The aim is to find the biaxial strain in the (10-10) plane at which the minimum optical phonon frequency of SiGe (P-6m2) reaches 68.49 cm⁻¹, to within 0.50 cm⁻¹. This is answered with r2SCAN calculations in VASP 6.6.1. It should be borne in mind that the workflow permits runs at -1.5, -1, -0.5 and 0 % alone.

At −1 %, the starting point, the result is 72.01 cm⁻¹. This is above the target, and a single run does not show which way to move, so a second run is made at 0 %. It gives 79.07 cm⁻¹.

Fitting a straight line to the last two results puts the target at roughly −1.50 %. The closest setting that can be used is −1.5 %, and it gives 68.69 cm⁻¹. The result is within tolerance, which concludes the search.